### Finding the pressure at which BN (P6_3/mmc) reaches a target lattice parameter a

For BN (P6_3/mmc), we look for the pressure that brings the lattice parameter a to 2.5025 Å, within 0.0005 Å. The runs are done with GFN1-xTB in tblite. Runs can only be done at 0, 1.5, 3 and 6 GPa. Nothing in between is available.

Starting at 0 GPa, the calculation returns 2.5048 Å. So far the result is too high. It is known that pressure usually shortens the lattice parameters. This points to 1.5 GPa as the next setting, and it gives 2.5022 Å. The target of 2.5025 Å is met within the tolerance, and the search finishes after two runs.